**Tuning the density of SrCaTi2O6 (Amm2): a search over biaxial strain in the (001) plane**

This entry records a search for the biaxial strain in the (001) plane that brings the density of SrCaTi2O6 (Amm2) to 4.682 g/cm³, with a tolerance of 0.009 g/cm³. Each run uses r2SCAN in the unnamed code. The settings open to calculation are limited to -3, -2, -1 and 0 %.

The search begins at 0 %, which gives 4.504 g/cm³.

At this stage the result is too low. It is known that stretching a crystal usually lowers its density, so the search moved to -1 %, which gave 4.562 g/cm³.

A straight line through the last two runs reaches the target at about -3.1 %. The nearest available setting is -3 %, which gives 4.676 g/cm³.

As this is within the tolerance around the target, the search ends.